## Locating the pressure that yields the required density in TiTaMoC3 (P3m1)

To find the pressure giving TiTaMoC3 (P3m1) a density of 9.89 g/cm³ (tolerance 0.02 g/cm³), a series of vdW-DF3-opt2 calculations was carried out in Quantum ESPRESSO. Calculations are available only at 0, 4, 8, 12 and 16 GPa.

At 0 GPa, the first calculation gives 9.54 g/cm³. At this stage the result is too low. It is known that pressure raises the density, so the search moved to 4 GPa, which gave 9.66 g/cm³. A straight line through the last two runs reaches the target at about 11.7 GPa. The nearest available setting is 12 GPa, which gives 9.89 g/cm³. This meets the target within the tolerance, so the search is complete after three runs.

All runs described above are listed below in the order in which they were carried out.

```json
[
  {"pressure (GPa)": 0, "density (g/cm³)": 9.54},
  {"pressure (GPa)": 4, "density (g/cm³)": 9.66},
  {"pressure (GPa)": 12, "density (g/cm³)": 9.89}
]
```